MnFe2Ni5Pd4 (Pmm2): setting the lattice parameter a by share of Ni replaced by Co

The question is which share of Ni replaced by Co brings the lattice parameter a of MnFe2Ni5Pd4 (Pmm2) to 3.6274 Å, within 0.0004 Å. Calculations with PBEsol in the unnamed plane-wave code answer it. The set of possible settings is limited to 0, 5, 10 and 20 %.

At 20 %, the first result is 3.6246 Å.

The first setting lay at the edge of the range. The resulting value was too low. The search could only continue in one direction. It continued with 10 %. The value there is 3.6272 Å.

This is within the tolerance. The search ends.